# Tuning the volume per atom of Hf3Nb2C5 (R-3m) by pressure

The aim was to find the pressure at which Hf3Nb2C5 (R-3m) attained a volume per atom of 11.72 Å³ within 0.02 Å³. Calculations were performed with r2SCAN in VASP 6.6.1. Only the settings 0, 2.5, 5 and 10 GPa were available for the calculations.

A first calculation was performed at 0 GPa and yielded 11.91 Å³. The value obtained so far was too high. Since pressure lowers the volume per atom, the search moved to 5 GPa, which gave 11.71 Å³.

This met the target of 11.72 Å³ within the tolerance, completing the search after two runs. Interpolation between the runs indicated that exactly 11.72 Å³ would be reached at about 4.75 GPa.